## Dependence of the mean nearest-neighbour distance of KFe2S6 (Fd-3m) on pressure

Calculations with PBE in VASP 6.6.1 are used to find the pressure that gives KFe2S6 (Fd-3m) a mean nearest-neighbour distance of 2.327 Å, with a tolerance of 0.004 Å. Runs are available at 0, 2, 4 and 8 GPa and at no intermediate or further settings.

The first run, at 0 GPa, gives 2.374 Å. Because pressure usually brings the atoms closer together, a value that is too high indicates which side to search. The next setting was 4 GPa, and the result was 2.329 Å. This is sufficiently close to the target of 2.327 Å, so the search ends after two runs.